Finding the biaxial strain in the (10-10) plane at which Li2AlGa2As (P3m1) reaches a target volume per atom

Which biaxial strain in the (10-10) plane gives Li2AlGa2As (P3m1) a volume per atom of 18.696 Å³, within 0.060 Å³? Runs with PET-OMat-S in UPET 0.3.1 are carried out until this is settled. Only the settings -1.5, 0, +1.5 and +3 % can be used in the calculations.

At 0 %, the calculation yields 18.305 Å³. The value obtained so far is too low. Since stretching a crystal usually gives it more volume, the next run uses +1.5 %, which gives 18.674 Å³. This agrees with the target of 18.696 Å³ within the tolerance, which concludes the search after two runs.